Setting the density of HfSnTe2S2 (Imma) by variation of biaxial strain in the (001) plane

The aim was to find the biaxial strain in the (001) plane at which the density of HfSnTe2S2 (Imma) reached 6.57 g/cm³, within 0.02 g/cm³. This was determined by calculations with PBEsol in VASP 6.6.1. The calculations were restricted to -2.4, -1.2, 0, +1.2 and +2.4 %, and no other settings were available.

The initial setting was +2.4 %, for which 6.27 g/cm³ was obtained.

The current value was too low, and because stretching a crystal usually lowers its density, the search turned to the side this implied. At +1.2 % the result was 6.33 g/cm³.

The last two results, joined by a straight line, pointed to roughly -3.6 %. Since -2.4 % was the nearest available setting, the run was made there, giving 6.58 g/cm³.

The value was within the tolerance, so the search concluded after three runs.